Finding a crystal with a given minimum direct gap among crystals that contain carbon

Using G0W0@PBE in VASP 6.6.1, I calculate the minimum direct gap of 11 crystals that contain carbon one at a time until one reaches 1.36 eV within 0.20 eV. For the structures, I used the result of a relaxation with PBEsol done before these runs. I start from the known mean atomic mass of the candidates, listed here.

```json
[
  {"candidate": "TiC", "structure": "zinc blende", "mean atomic mass (u)": 30},
  {"candidate": "TiSi2C3", "structure": "P6_3mc", "mean atomic mass (u)": 23},
  {"candidate": "MgScGaC2", "structure": "P-4m2", "mean atomic mass (u)": 33},
  {"candidate": "SiSnC2", "structure": "P-4m2", "mean atomic mass (u)": 43},
  {"candidate": "MgAl2C2", "structure": "P-3m1", "mean atomic mass (u)": 20},
  {"candidate": "SiC2", "structure": "P-3m1", "mean atomic mass (u)": 17},
  {"candidate": "SrC2", "structure": "I4/mmm", "mean atomic mass (u)": 37},
  {"candidate": "Al2CO", "structure": "P-6m2", "mean atomic mass (u)": 20},
  {"candidate": "GeC3O8", "structure": "C2", "mean atomic mass (u)": 20},
  {"candidate": "CO2", "structure": "C2/c", "mean atomic mass (u)": 15},
  {"candidate": "CaC2", "structure": "P-1", "mean atomic mass (u)": 21}
]
```

The choice follows what earlier results show for crystals that contain carbon, namely that the minimum direct gap tends to fall as the mean atomic mass rises.

For TiC, the first candidate, the minimum direct gap comes out as 0.75 eV. The result is below the target. Next is CaC2, with a lower mean atomic mass of 21 u, which gives 4.33 eV. That is too high, so I take a crystal with a higher mean atomic mass next: TiSi2C3, whose mean atomic mass is 23 u. It gives 1.79 eV. No untried candidate has a mean atomic mass in the window from 23 u to 30 u, which is where the results and the search rule point. I therefore end the search after three runs. The nearest value came from TiSi2C3: 1.79 eV.